Finding the strain along [11-20] under uniaxial stress that gives Al2GaIn4P7 (R3m) the density I want

The aim is to locate the strain along [11-20] under uniaxial stress for which the density of Al2GaIn4P7 (R3m) comes to 4.086 g/cm³ within 0.004 g/cm³, using SevenNet-0+D3(BJ) in SevenNet 0.13.0. Runs are only possible at -3, -1.5, 0, +1.5 and +3 %, so the answer has to come from one of those settings.

A first calculation at 0 % comes out at 4.106 g/cm³. Because stretching a crystal usually lowers its density, a result that is too high points toward +1.5 %. Running that setting gives 4.086 g/cm³. That falls within the tolerance, so no further runs are needed.